## Which of the crystals that contain sulfur has the wanted density?

I searched 12 crystals that contain sulfur for one with a density of 2.8 g/cm³, allowing 0.2 g/cm³ either way. The density of each candidate came from a separate PBEsol calculation in the unnamed code.

What we did know from the start is the mean atomic mass of each crystal:

| candidate | structure | mean atomic mass (u) |
|---|---|---|
| Hg6TeSeS4 | P3m1 | 128.20 |
| K4HfCS6 | Imm2 | 44.94 |
| VAgS3 | R3c | 51.00 |
| ZrHf2S6 | Immm | 71.17 |
| Ag6WGeS8 | Pm | 72.51 |
| MgCdSeS | Cm | 61.94 |
| In2AgAuS4 | I-4 | 82.84 |
| Sn2PbSeS2 | Cmcm | 97.95 |
| Cd2HgS3 | Imm2 | 86.93 |
| K4Se3S3 | P1 | 48.95 |
| LuTaS2 | P-6m2 | 105.01 |
| AlCuS2 | R-3m | 38.66 |

For crystals that contain sulfur, earlier results suggest a trend: the mean atomic mass and the density tend to rise together, so those with a higher mean atomic mass mostly have a higher density. This guides which one to pick. I started with Sn2PbSeS2, which gives 6.5 g/cm³. This is more than the target, which points toward a lower mean atomic mass. K4HfCS6, with 44.94 u, gives 2.7 g/cm³. This is close enough to the target of 2.8 g/cm³, so the search ends here, after two runs.